Task: tune the share of Ti replaced by Hf until TiN (rock salt) has a longitudinal speed of sound of 8.26 km/s, within 0.20 km/s. All runs are PBEsol in VASP. The available settings are limited to 0, 25, 50, 75 and 100 %, and the answer must be sought among these.

We started at 100 % and got 6.09 km/s. Since the first run already used an extreme setting and its value was too low, the search can only move one way. 75 % is next and gives 6.59 km/s. That moved toward the target but fell short, so a run further on at 25 % gives 8.31 km/s. This falls within the tolerance of the target, and the search ends after three runs.